For Fe2S3O12 (R-3), the density is to be brought to 3.036 g/cm³, within 0.007 g/cm³, by choice of biaxial strain in the (0001) plane. Each run is a calculation with PBEsol in VASP. The calculations are restricted to the settings -2, -1, 0, +1 and +2 %.

At 0 %, the first run yields 2.996 g/cm³.
The last result is too low, and stretching a crystal usually lowers its density. Accordingly, -1 % is tried next. It yields 3.031 g/cm³.
The tolerance is met, so no further run is needed.